The goal is the strain along [001] under uniaxial stress at which TiTa3NbC5 (Imm2) has a density of 11.212 g/cm³, to within 0.009 g/cm³. Each run uses PBE in VASP. The choice of setting is limited to -0.75, 0, +0.75 and +1.5 %.

The first run, at +1.5 %, gives 11.091 g/cm³.

Current value: too low. Because stretching a crystal usually lowers its density, we move to 0 %. Result: 11.182 g/cm³.

A straight line through the last two runs reaches the target near −0.49 %. The nearest available setting is −0.75 %, which gives 11.228 g/cm³.

The search ends without a match. The target, 11.212 g/cm³, lies between the results for −0.75 % and 0 %, and both miss the tolerance. Closest: −0.75 %, giving 11.228 g/cm³. Linear interpolation puts the target near −0.49 %.